## Finding the strain along [0001] under uniaxial stress at which TaSi3C4 (P3m1) reaches a given mean nearest-neighbour distance

Calculations with PET-MAD-S 1.6 in UPET 0.3.1 are used to find the strain along [0001] under uniaxial stress that brings the mean nearest-neighbour distance of TaSi3C4 (P3m1) to 1.920 Å, within 0.001 Å. Calculations are available only at the following settings: -1.6, -0.8, 0, +0.8 and +1.6 %.

Starting at 0 %, the value comes out as 1.917 Å. Because stretching a crystal usually moves its atoms apart and the value so far is too low, +1.6 % is the setting to try next. It gives 1.923 Å.

A straight line through the two latest runs gives about +0.80 %. Rounded to the nearest setting, +0.8 %, the run yields 1.920 Å. With this value inside the tolerance, the search is complete after three runs.